### Finding the share of Ba replaced by Cs that gives Ba (bcc) a target lattice parameter a

Our aim is a lattice parameter a of 5.963 Å for Ba (bcc), within 0.060 Å. The setting to vary is the share of Ba replaced by Cs, and each run is a PBEsol calculation in GPAW. Runs can be done at 0, 25, 50, 75 and 100 %, but not at any setting in between or beyond.

The first run, at 25 %, gives 5.074 Å. That is too low, and one run does not show which way to go, so a second run is made at 75 %. It gives 5.665 Å. The last step went the right way but not far enough, so the next run is at 100 %, further on. It gives 6.004 Å. That meets the target of 5.963 Å. The search is complete after three runs. For exactly 5.963 Å, interpolation between the runs gives a setting of about 97.0 %.

The runs discussed so far are summarised below in the order they were done.

| share replaced (%) | a (Å) |
|---|---|
| 25 | 5.074 |
| 75 | 5.665 |
| 100 | 6.004 |